**Searching crystals that contain silicon for a given Fermi velocity**

The Fermi velocity is to be 8.23 ×10⁵ m/s, within 0.40 ×10⁵ m/s, for one of 11 crystals that contain silicon. Candidates are calculated singly with RPBE, using Elk 10.4.9. Structural relaxation had been carried out beforehand with PBE.

For every candidate the mean atomic mass is known in advance:

```json
[
  {"candidate": "FeRu2Si", "structure": "Heusler", "mean atomic mass (u)": 71.5},
  {"candidate": "TiSi", "structure": "rock salt", "mean atomic mass (u)": 38.0},
  {"candidate": "CoSi", "structure": "rock salt", "mean atomic mass (u)": 43.5},
  {"candidate": "SiGe", "structure": "rock salt", "mean atomic mass (u)": 50.4},
  {"candidate": "SiSn", "structure": "rock salt", "mean atomic mass (u)": 73.4},
  {"candidate": "InSi", "structure": "rock salt", "mean atomic mass (u)": 71.5},
  {"candidate": "CoSi", "structure": "CsCl type", "mean atomic mass (u)": 43.5},
  {"candidate": "CoSi", "structure": "zinc blende", "mean atomic mass (u)": 43.5},
  {"candidate": "SiPb", "structure": "rock salt", "mean atomic mass (u)": 117.6},
  {"candidate": "NbSi2", "structure": "I4/mmm", "mean atomic mass (u)": 49.7},
  {"candidate": "Ru2SiGe", "structure": "Heusler", "mean atomic mass (u)": 75.7}
]
```

We are guided by earlier results for crystals that contain silicon: where the mean atomic mass is higher, the Fermi velocity is mostly higher as well.

1. Candidate 1 is NbSi2, with a Fermi velocity of 6.76 ×10⁵ m/s.
2. Too low, so FeRu2Si is tried next, with its higher mean atomic mass of 71.5 u. Result: 3.39 ×10⁵ m/s.
3. For FeRu2Si the value moved the wrong way, so the mean atomic mass is clearly not the only factor. The search carries on. Since the value falls short of the target, we choose a higher mean atomic mass: Ru2SiGe (75.7 u), which gives 8.42 ×10⁵ m/s.

This is the crystal we were looking for, so the search ends here.